# Crystals that contain tin: locating a target band gap

Among 9 crystals that contain tin, the one sought has a band gap of 2.85 eV, allowing 0.10 eV. Its band gap is obtained candidate by candidate with PBE in the unnamed code. The table lists the formation energy for each candidate, known from earlier calculations.

```
candidate    structure  formation energy (eV/atom)
In3Cu2Ag2Sn       Pmm2                        0.02
WSn2            P6_222                        0.52
Zn3Ag3Sn2         Pmm2                        0.05
SrSn2PbO6        Fm-3m                       -1.74
GeSn3             P3m1                        0.05
Sr3Ti2SnO9      P4/mmm                       -2.80
SnO2            C222_1                       -1.26
Cu3Au3Sn2         R-3m                        0.06
Si3SnO8           Pmm2                       -2.20
```

Among crystals that contain tin, a higher formation energy has mostly gone with a smaller band gap in earlier results, and the search uses this to choose.

The search opens with Zn3Ag3Sn2, whose band gap comes out as 0.00 eV. With the result too low, Si3SnO8 is chosen for its lower formation energy of -2.20 eV/atom. It returns 3.09 eV. Linear estimate: a formation energy near -2.03 eV/atom. The closest remaining candidate is SrSn2PbO6, at -1.74 eV/atom, with a result of 1.06 eV. After three runs, the search ends without a match. The guiding rule and the values obtained place the formation energy of the wanted crystal between -2.20 eV/atom and -1.74 eV/atom, yet no candidate left untried has a value in this interval. Closest was Si3SnO8, with 3.09 eV.